The target is a surface energy of 2.10 J/m², within 0.06 J/m², among 13 films with (001) faces that contain oxygen. We evaluate the candidates singly with rigid-ion Morse in LAMMPS 22 Jul 2025. From earlier calculations, the mean nearest-neighbour distance of each candidate is known:

| candidate | crystal structure | film | mean nearest-neighbour distance (Å) |
|---|---|---|---|
| CoO(001) | rock salt | 16.7 Å | 2.1187 |
| ZrTiO4(001) | P2/c | 12.7 Å | 1.9357 |
| Li2O(001) | Pnma | 11.7 Å | 1.9571 |
| BaO(001) | rock salt | 14.0 Å | 2.7505 |
| MgSnO3(001) | C2/m | 12.0 Å | 1.9763 |
| Mg2ZnO3(001) | Immm | 9.0 Å | 2.0515 |
| ZrGeO4(001) | I4_1/a | 7.9 Å | 1.8057 |
| LiAlO2(001) | P4_12_12 | 4.7 Å | 1.7202 |
| ZrSiO4(001) | I4_1/a | 5.3 Å | 1.7127 |
| GeO2(001) | Pbcn | 7.3 Å | 1.8132 |
| Al2Si2O7(001) | C2/c | 4.4 Å | 1.5934 |
| Ba2ZrO4(001) | I4/mmm | 13.4 Å | 2.3009 |
| TiGeO4(001) | P-42_1m | 5.9 Å | 1.7359 |

The choice follows a trend in earlier results for films with (001) faces that contain oxygen: a larger mean nearest-neighbour distance usually comes with a lower surface energy.

1. CoO(001) comes first and gives 1.00 J/m².
2. Too low. The next candidate, Al2Si2O7(001), has a smaller mean nearest-neighbour distance (1.5934 Å) and yields 2.35 J/m².
3. A linear estimate from the last two results suggests a mean nearest-neighbour distance of about 1.6907 Å. Among those left, ZrSiO4(001) is closest with 1.7127 Å. Its result is 1.68 J/m².

After three runs, the search ends without a match. The results so far and the search rule place the mean nearest-neighbour distance of the wanted crystal between 1.5934 Å and 1.7127 Å, yet none of the untried candidates falls in that range. The closest result belongs to Al2Si2O7(001), at 2.35 J/m².